### Share of Co replaced by Ru needed for a chosen volume per atom in Co3Rh (P-6m2)

Target: a volume per atom of 12.4 Å³ for Co3Rh (P-6m2), within 0.1 Å³. Setting: share of Co replaced by Ru. Method: PBEsol in VASP 6.6.1. For this, the options are 0, 22.2, 55.6, 77.8 and 100 %, with nothing outside that list.

Run one is at 22.2 % and comes out at 11.7 Å³. The result falls short of the target. To see which way to go, a second run at 0 % follows, giving 11.4 Å³. A straight line through the last two runs reaches the target at about 74 %. The nearest available setting is 77.8 %, which gives 12.9 Å³. Drawing a straight line through the last two results puts the target near 52 %. We run the nearest available setting, 55.6 %, and get 12.4 Å³. This is close enough to 12.4 Å³, and the search ends.

Below is a summary of all runs, in the same order in which they were carried out.

```
share replaced (%)  volume per atom (Å³)
22.2                                11.7
0                                   11.4
77.8                                12.9
55.6                                12.4
```